Here are 17 crystals that contain oxygen. We want one whose band gap comes to 3.06 eV, within 0.10 eV. Candidates are calculated one after another with PBEsol+D3(BJ) in GPAW. Before these calculations, the structures had already been relaxed with r2SCAN. The following table lists the known mean atomic mass of each candidate:

```
candidate	mean atomic mass (u)
RbCdCO3F (P-6m2)	40
RbBrO3 (R3m)	43
TlCuO (P4_322)	95
MgZn3O4 (Pc)	36
GeSnO4 (C2)	43
ZnIn2SnO6 (R3)	51
ZnO2 (Pa-3)	32
ZnCu2O4 (I4_1/amd)	37
Cs2O (R-3m)	94
AlInO3 (C2/m)	38
Si3GeO8 (P-4m2)	24
GaPbBO4 (Pnma)	50
Li8GeSnO8 (Amm2)	21
MgO (P4_2/mnm)	20
ZnSiO3 (R-3c)	28
MgZnO2 (Pm)	30
Ba2ZnCuO4 (P4/mmm)	58
```

The choice of candidates draws on a trend seen in crystals that contain oxygen. There, a higher mean atomic mass mostly goes with a smaller band gap.

First up is Cs2O, with a result of 0.91 eV. The result falls short. We turn to a crystal with a lower mean atomic mass: Ba2ZnCuO4, at 58 u. Its result is 0.00 eV. With Ba2ZnCuO4, the value went the wrong way. The mean atomic mass clearly does not tell the whole story. We continue. Since the result falls short of the target, the next candidate should have a lower mean atomic mass. MgO is chosen (20 u), and 3.32 eV is obtained. A linear estimate from the last two results points to a mean atomic mass near 23 u. The closest remaining candidate is Si3GeO8, with 24 u. Its result is 4.91 eV. The guide misleads here. The result for Si3GeO8 moved away from the target, showing that the mean atomic mass is not everything. We keep going. To bring the result down, we take a crystal with a higher mean atomic mass, namely GaPbBO4 at 50 u. Its result is 3.13 eV. It lies within the tolerance, so this is the crystal that was sought. The search took five runs.